The search here runs through 13 crystals that contain phosphorus, looking for a minimum direct gap of 0.36 eV within 0.07 eV. Each candidate is calculated in turn with r2SCAN, using VASP. Before these calculations, the crystal structures had been relaxed with PBEsol. Known values of mean atomic mass for all candidates are collected below.

```
candidate   structure  mean atomic mass (u)
Ga5SbAs2P2       Imm2                 68.22
AlGaInP3         Imm2                 50.74
Ga2AsP          P-4m2                 61.34
In3SbP2          Imm2                 88.03
Ga4InAsP4         R3m                 59.25
BPO4              I-4                 17.63
AlGaSbP           R3m                 62.36
Ga3BP4            R3m                 42.98
In2BP3          I-4m2                 55.56
Al3Ga2AsP4         Cm                 41.92
Al2GaAs2P          Cm                 50.75
AlGa4AsP4        Imm2                 50.47
AlGa2AsP2       I-4m2                 50.55
```

Earlier results for crystals that contain phosphorus show that those with a higher mean atomic mass mostly have a smaller minimum direct gap, which helps guide the choice.

The search starts with AlGa2AsP2, which gives 1.81 eV. Since the value is above the target, Ga2AsP follows, its mean atomic mass of 61.34 u being higher. It returns 1.61 eV. Too high, then. Next is Ga5SbAs2P2, whose mean atomic mass of 68.22 u is higher, and it yields 0.87 eV. Above the target, then. Next in line is In3SbP2, chosen for its higher mean atomic mass of 88.03 u, and it gives 0.39 eV. Finally, In3SbP2 hits the mark with 0.39 eV, and no further runs are needed.